## Which biaxial strain in the (001) plane gives the target in-plane stress for TiO2 (P4_2/mnm)

The question was at which biaxial strain in the (001) plane the in-plane stress of TiO2 (P4_2/mnm) reached -2.106 GPa, within 0.400 GPa. I answered it with calculations using r2SCAN in the unnamed code. The calculations could only be run at -1, -0.5, +0.5 and +1 %.

At -1 %, the first result was -3.985 GPa. Since more stretching needs more tensile stress and the current value was too low, the next run went to +0.5 %. That run gave 1.881 GPa.

A linear estimate from the previous two points gave about -0.52 %. I ran the nearest available setting, -0.5 %, which gave -1.956 GPa. Since that was close enough to -2.106 GPa, no further runs were needed.

Here are all the runs described above, in the order I ran them:

| strain (%) | in-plane stress (GPa) |
|---|---|
| -1 | -3.985 |
| 0.5 | 1.881 |
| -0.5 | -1.956 |